**Tuning the strain normal to the plane of Cd8Te6SeS (Pmm2) by biaxial strain in the (100) plane**

The target is a strain normal to the plane of -0.4 % for Cd8Te6SeS (Pmm2), with a tolerance of 0.1 %. The biaxial strain in the (100) plane is varied between runs, each calculated with PET-OMAD-S in UPET. At settings other than -1, -0.5, +0.5 and +1 %, no runs could be done.

At -1 %, the first calculation yields 1.0 %. The current result is too high, and a crystal that is stretched in a plane usually gets thinner across it. This fixes the side on which the next setting is chosen. At -0.5 % the calculation gives 0.5 %.

A straight line through the last two runs reaches the target at about +0.40 %. The nearest available setting is +0.5 %, which gives -0.4 %. This lies within the tolerance, and the search ends after three runs.

Each of the runs discussed above appears in the table below, in order of execution.

| strain (%) | normal strain (%) |
|---|---|
| -1 | 1.0 |
| -0.5 | 0.5 |
| 0.5 | -0.4 |